### The strain along [1-100] under uniaxial stress at which SnSe2 (CdI2 type) reaches a given uniaxial stress

This part of the data set asks at which strain along [1-100] under uniaxial stress the uniaxial stress of SnSe2 (CdI2 type) reaches -1.84 GPa, within 0.20 GPa. The answer comes from calculations with PBE+D3 in GPAW 26.7.0. The settings covered by the runs are -2, -1, +1 and +2 %. No other settings can be checked with this data.

The first setting tried is +2 %, and the result is 1.68 GPa. So far the value is too high. It is known that more stretching needs more tensile stress. This points to -1 % as the next setting, and the run there gives -0.90 GPa.

A linear estimate from the last two runs gives about -2.1 %. The next run is therefore at -2 %, the nearest available setting, and the result is -1.82 GPa. This is within the tolerance, and the search ends after three runs.

All runs from this section appear in the table that follows, listed in the order they were made.

| strain (%) | uniaxial stress (GPa) |
|---|---|
| 2 | 1.68 |
| -1 | -0.90 |
| -2 | -1.82 |